### Crystals that contain hafnium: selection by formation energy

For 12 crystals that contain hafnium, the question is which one reaches a formation energy of -0.67 eV/atom within 0.10 eV/atom. One candidate after another is calculated with LAK, using VASP.

For each candidate, the mean nearest-neighbour distance is known from earlier calculations and is given here.

```
candidate,structure,mean nearest-neighbour distance (Å)
MgHf2O5,Cmcm,2.01
HfV4N5,I4/m,2.01
HfTiSn2O6,Amm2,1.98
HfNiSn,half-Heusler,2.67
HfNiSi,half-Heusler,2.51
Hf2WSiO8,I-4m2,1.83
HfNiGe,half-Heusler,2.55
ZrHfSn2O6,P4/mmm,2.25
HfWO4,P4/mmm,2.15
HfGe2Sn,R3m,2.70
ZrHfO4,P-4m2,2.06
HfTiSn2O8,C2/m,2.02
```

Previous results show a trend within crystals that contain hafnium: a larger mean nearest-neighbour distance mostly goes with a higher formation energy. The search uses this to choose.

Calculation begins with HfWO4, which gives -2.70 eV/atom. Too low a result leads to HfNiSn, a candidate with a larger mean nearest-neighbour distance (2.67 Å). The calculation gives -0.54 eV/atom. Too high a result leads to HfNiGe, a candidate with a smaller mean nearest-neighbour distance (2.55 Å). The calculation gives -0.69 eV/atom. This crystal is therefore the one sought, and the search ends.